The aim of this part of the work was to locate the biaxial strain in the (001) plane for which the density of Hf5NbC6 (C2/m) equals 11.68 g/cm³ within a tolerance of 0.03 g/cm³. The calculations were carried out with MACE-MPA-0 in MACE 0.3.16. Since runs are possible only at -2, -1, 0, +1 and +2 %, the answer is restricted to these values.

We began at 0 %, where the calculation yields 11.85 g/cm³.

It is known that stretching a crystal usually lowers its density. As the current result was too high, this pointed to +1 % as the next setting, and the run there gave 11.68 g/cm³. The result is thus within the tolerance, and the search concluded after two runs in total.